At which pressure does the density of Sr2MoO4 (I4/mmm) reach 5.791 g/cm³, within 0.010 g/cm³? Calculations with PET-OMAD-S in UPET answer this. Only the settings 0, 2, 4 and 6 GPa are available for calculation.

We start at 6 GPa and obtain 6.008 g/cm³.

The value so far is too high. Since pressure raises the density, the next run moves to 2 GPa, which gives 5.862 g/cm³.

Fitting a straight line to the last two runs, we expect the target at about 0.1 GPa. The run at 0 GPa, the nearest setting, returns 5.784 g/cm³.

The value falls inside the tolerance around the target, which ends the search after three runs.